**The strain along [110] under uniaxial stress at which Ga2Cu (P4/mmm) reaches a target volume per atom**

This section describes how I searched for the strain along [110] under uniaxial stress at which the volume per atom of Ga2Cu (P4/mmm) equals 16.16 Å³ within 0.01 Å³, with calculations at the PBE level in GPAW 26.7.0. Only 0, +0.5, +1 and +1.5 % can be used as settings.

I started at 0 %, which gives 16.07 Å³.

I found the value to be too low. As stretching a crystal usually gives it more volume, the next setting to try was +1 %, and it gave 16.16 Å³.

This is within the tolerance of the target, so I stopped the search here.